**Searching crystals with the cubic Laves structure for a chosen maximum zone-centre phonon frequency without LO shift**

The task: find, among 10 crystals with the cubic Laves structure, a crystal whose maximum zone-centre phonon frequency without LO shift comes within 6 cm⁻¹ of 225 cm⁻¹. MACE computes one candidate after the other with MACE-MPA-0. For each candidate, the table lists the mean atomic mass, which is known beforehand.

```
candidate  mean atomic mass (u)
HfMo2                       123
KAs2                         63
Co2Mo                        71
MgRu2                        75
ZrTa2                       151
TiTa2                       137
LiAg2                        74
LaNi2                        85
HfTa2                       180
ZrCr2                        65
```

The search draws on a trend in earlier results for crystals with the cubic Laves structure. Those with a higher mean atomic mass mostly show a lower maximum zone-centre phonon frequency without LO shift.

1. The first candidate is TiTa2, and its maximum zone-centre phonon frequency without LO shift comes out at 182 cm⁻¹.
2. The result falls short. The next candidate, HfMo2, has a lower mean atomic mass of 123 u and yields 223 cm⁻¹.

This is the crystal the search is after, found after two runs.